**Screening crystals of space group Pmm2 by maximum zone-centre phonon frequency without LO shift**

I searched 10 crystals of space group Pmm2 for a maximum zone-centre phonon frequency without LO shift of 1004.6 cm⁻¹, allowing 30.0 cm⁻¹. The calculations were made with PET-MAD-S 1.6 in UPET, one candidate after another. For each candidate, the mean nearest-neighbour distance has been calculated previously and is given in the following table.

```
candidate	mean nearest-neighbour distance (Å)
GaIn3Sb4	2.7456
W3MoO12	1.8075
CuAg5Sn2	2.8871
Si3GeC4	1.8965
GaInSbAs	2.5861
Al3AsP2	2.3878
LaPt2GeAs	2.6665
KYPt2Sb2	2.7999
BaCaCu2Si2	2.6371
HfTi2VN4	2.1238
```

For crystals of space group Pmm2, earlier results indicate that the maximum zone-centre phonon frequency without LO shift is mostly lower where the mean nearest-neighbour distance is larger. The choice of candidates followed this.

The first candidate was GaIn3Sb4, for which the maximum zone-centre phonon frequency without LO shift came out as 201.3 cm⁻¹. As the value was too low, I moved to W3MoO12, whose mean nearest-neighbour distance of 1.8075 Å is smaller. It gave 1017.2 cm⁻¹. That result identifies the crystal I was looking for, and no further candidates were examined.